# MgAl2C2 (P-3m1): minimum direct gap against biaxial strain in the (11-20) plane

The goal is a minimum direct gap of 4.25 eV for MgAl2C2 (P-3m1), within 0.01 eV. The setting varied is the biaxial strain in the (11-20) plane. Calculations use GLLB-SC in GPAW. The crystal structures were relaxed beforehand with PBEsol. Only the settings -2.4, -1.6, -0.8 and 0 % are available for runs.

A first calculation is made at 0 %. It returns 4.39 eV. With -1.6 %, the second run gives 4.25 eV. It is chosen because the first run, made at the end of the range, gave a value that is too high. Only one side of the range was left to search. The target of 4.25 eV is reached within the tolerance. The search stops after two runs.